Finding a crystal with a given density among crystals of space group Fd-3m

Among 11 crystals of space group Fd-3m, we look for a density of 11.1 g/cm³ within 0.3 g/cm³. Candidates are run one after another with WC in Quantum ESPRESSO. For guidance, the known mean atomic mass of every candidate is listed here.

```
candidate	mean atomic mass (u)
ScAl	36
Sn3N4	59
Si3N4	20
Ge3N4	39
Co	59
CO2	15
GeO2	35
TiO2	27
LiAl	17
Pd	106
CsAlO2	48
```

The choice is guided by earlier results for crystals of space group Fd-3m: where the mean atomic mass is higher, the density is mostly higher as well. For CO2, the first candidate, the result is 2.3 g/cm³. With the result too low, we turn to Pd, which has a higher mean atomic mass (106 u). Result: 11.3 g/cm³. With this result, the crystal that was looked for is found after two runs.